### Using biaxial strain in the (0001) plane to adjust the volume per atom of Ag5As (R32)

Our task is to find the biaxial strain in the (0001) plane that brings the volume per atom of Ag5As (R32) to 16.879 Å³, within 0.030 Å³. Each trial is a calculation with PBEsol, run in VASP. Only a fixed set of settings can be run: -1.6, -0.8, 0, +0.8 and +1.6 %.

We start at 0 %. The result is 16.954 Å³.

Here the result is too high. Since stretching a crystal usually gives it more volume, we can tell where to look rather than guess. The next run uses -1.6 %, and it yields 16.702 Å³.

Drawing a straight line through the last two results, we expect the target near -0.48 %. We run at -0.8 %, the closest setting available, and obtain 16.829 Å³.

The search ends without a match. The results for -0.8 % and 0 % bracket 16.879 Å³, yet neither falls within the tolerance. We keep -0.8 % as the closest, at 16.829 Å³. A linear estimate places the target near -0.48 %.